Using the unnamed code with r2SCAN+D3(BJ), the density is calculated for candidates from 11 crystals of three elements, one at a time, until one reaches 5.7 g/cm³ within 0.2 g/cm³. The mean atomic mass is already known for every candidate and is listed below.

| candidate | structure | mean atomic mass (u) |
|---|---|---|
| InCuO2 | P6_3/mmc | 52.59 |
| PdTeSe | P-3m1 | 104.33 |
| WMoO4 | Cm | 57.30 |
| Cu2PS4 | I-42m | 40.90 |
| HfSiO4 | I4_1/amd | 45.10 |
| Sc2VN3 | P-3m1 | 30.48 |
| KNbO3 | R3m | 36.00 |
| MgZn2N2 | P-3m1 | 36.62 |
| ZrSO | P4/nmm | 46.43 |
| SrCa2F6 | I4/mmm | 31.31 |
| Ga2InN3 | I-4m2 | 49.38 |

Earlier results for crystals of three elements show that those with a higher mean atomic mass mostly have a higher density, and this guides the choice of candidates. SrCa2F6 is taken first, and its density is 3.7 g/cm³. With the value below the target, a candidate with a higher mean atomic mass is needed, and WMoO4 (57.30 u) gives 8.4 g/cm³. Linear estimate from the last two results: mean atomic mass about 42.37 u. Closest remaining candidate: Cu2PS4, at 40.90 u. Result: 3.6 g/cm³. Drawing a straight line through the two latest results gives a mean atomic mass of about 48.07 u. Ga2InN3, with 49.38 u, is the nearest of those remaining and gives 6.5 g/cm³. A straight line through the two most recent results gives an estimated mean atomic mass of 47.04 u for the target. ZrSO, whose mean atomic mass of 46.43 u is the nearest available, gives 5.7 g/cm³. This crystal is therefore the one being looked for.